# Ba2LaTaO6 (Pmm2): determination of the pressure required for a specified refractive index

This memo sets out a search for the pressure giving Ba2LaTaO6 (Pmm2) a refractive index of 2.053 within 0.004, using PBEsol calculations in VASP 6.6.1. Runs are limited to 0, 2, 4 and 8 GPa, and no intermediate settings are available.

Starting at 4 GPa, the value obtained is 2.100.

The result exceeds the target, but one run cannot show the trend. A second run at 2 GPa gives 2.075.

On a linear estimate the target lies at roughly 0.2 GPa, so the next run was at 0 GPa. It gives 2.053.

This is within tolerance of the target, so the search ends after three runs.